Using revTPSS in VASP 6.6.1, we calculate the band gap of 13 crystals that contain lead one at a time until one lies within 0.1 eV of 1.7 eV.

The table below lists the formation energy of each candidate from earlier calculations.

<table>
<tr><th>candidate</th><th>formation energy (eV/atom)</th></tr>
<tr><td>GeSn3Pb4 (P2)</td><td>0.266</td></tr>
<tr><td>PbZrO3 (cubic perovskite)</td><td>−2.462</td></tr>
<tr><td>CaMoPb2O6 (Fm-3m)</td><td>−1.787</td></tr>
<tr><td>TaAlPb2O6 (P4/mmm)</td><td>−2.233</td></tr>
<tr><td>Pb6Te2Se3S (Cm)</td><td>−0.451</td></tr>
<tr><td>BePbAs2 (R3m)</td><td>0.092</td></tr>
<tr><td>CaPb3 (Cu3Au type)</td><td>−0.356</td></tr>
<tr><td>GePbTeS (R3m)</td><td>−0.294</td></tr>
<tr><td>Ba2ZrPbO6 (Fm-3m)</td><td>−2.563</td></tr>
<tr><td>Fe2CoPb (F-43m)</td><td>0.322</td></tr>
<tr><td>Ca3PbO (Pm-3m)</td><td>−1.598</td></tr>
<tr><td>Pb4Se3S (P4/mmm)</td><td>−0.568</td></tr>
<tr><td>ZrTiPb2O6 (P4mm)</td><td>−2.408</td></tr>
</table>

Earlier results for crystals that contain lead suggest a rule. Those with a higher formation energy mostly show a smaller band gap, and this steers the choice.

1. Starting with Ba2ZrPbO6, we get 2.3 eV.
2. We need a lower value and therefore a higher formation energy. The next candidate, CaMoPb2O6 (−1.787 eV/atom), yields 1.7 eV.

With this result the target of 1.7 eV is met, and the search among the crystals is complete.